At which share of C replaced by Ge does the lattice parameter c of SiC (wurtzite) reach 5.465 Å, within 0.080 Å? This is answered with PET-OMat-S calculations in UPET 0.3.1. Possible runs are restricted to the settings 0, 16.7, 50, 83.3 and 100 %.

The first run, at 100 %, gives 6.502 Å.
First run: extreme setting, value too high. Only the settings on one side remain, so 83.3 % comes next. Result: 6.237 Å.
A linear estimate through the two latest runs points to about 35 %. Taking the nearest setting, 50 %, we obtain 5.721 Å.
That moved toward the target without reaching it. Going further, to 16.7 %, gives 5.296 Å.
Result: no setting found. Between 16.7 % and 50 % there is no further setting to try, and the target 5.465 Å lies between their results without either being within the tolerance. Closest: 16.7 %, 5.296 Å. Estimated crossing by a straight line: about 30 %.

The following table sets out each of these runs in the order in which it was made.

| share replaced (%) | c (Å) |
|---|---|
| 100 | 6.502 |
| 83.3 | 6.237 |
| 50 | 5.721 |
| 16.7 | 5.296 |